## Selecting among crystals that contain selenium by effective electron mass

Which of the 12 crystals that contain selenium has an effective electron mass of 0.138 mₑ? A result within 0.020 mₑ is accepted, and the effective electron mass is obtained for each candidate separately from LAK calculations in VASP. The geometries were taken from an earlier relaxation carried out with r2SCAN+D3(BJ). Earlier calculations give the minimum direct gap of the candidates, which is tabulated below.

| candidate | structure | minimum direct gap (eV) |
|---|---|---|
| ScSbTe2Se | R3m | 1.17 |
| Sn2Se3S | P2_1/m | 1.29 |
| SnSeS | P6_3mc | 1.65 |
| WMoSeS3 | P3m1 | 1.73 |
| GeSeS | P3m1 | 1.31 |
| Sn3Se4S2 | P3m1 | 1.55 |
| GaInSe2 | R3m | 1.25 |
| ZrHfSnSe6 | P3m1 | 1.53 |
| Sb2Te2Se | P-1 | 0.33 |
| Al4TeSeS2 | P3m1 | 2.01 |
| ZrSn3Se8 | P-3m1 | 0.73 |
| Mo2TeSe2S | P2_1/m | 1.41 |

Among crystals that contain selenium, a larger minimum direct gap has mostly been found to go with a larger effective electron mass. The choice of candidates is guided accordingly.

1. The first candidate is Sn3Se4S2, and its effective electron mass is found to be 0.400 mₑ.
2. Since the result exceeds the target, the next candidate should have a smaller minimum direct gap. ZrSn3Se8 is chosen (0.73 eV), and 0.461 mₑ is obtained.
3. The outcome for ZrSn3Se8 moves away from the target, so the minimum direct gap is seen to be an imperfect guide. The search is continued with the remaining candidates. A value above the target calls for a crystal with a smaller minimum direct gap. The choice falls on Sb2Te2Se (0.33 eV), which yields 0.130 mₑ.

The search is concluded here, as this crystal gives the required value.